The question for Al3SbAs2 (I-4m2) is at which biaxial strain in the (001) plane its density reaches 3.858 g/cm³, within 0.008 g/cm³. I am answering it with PBE calculations in the unnamed code. Runs are possible only at -2, -1, 0, +1 and +2 %, so the answer has to come from these settings.

I started at +2 %, which gives 3.736 g/cm³. The value so far was too low. Since stretching a crystal usually lowers its density, I moved to +1 %, on the side this points to, and obtained 3.773 g/cm³.

Fitting a line to the last two runs puts the target at about −1.3 %, so I went to −1 % as the nearest setting. It gives 3.853 g/cm³. That is close enough to the target of 3.858 g/cm³, and the search ends here.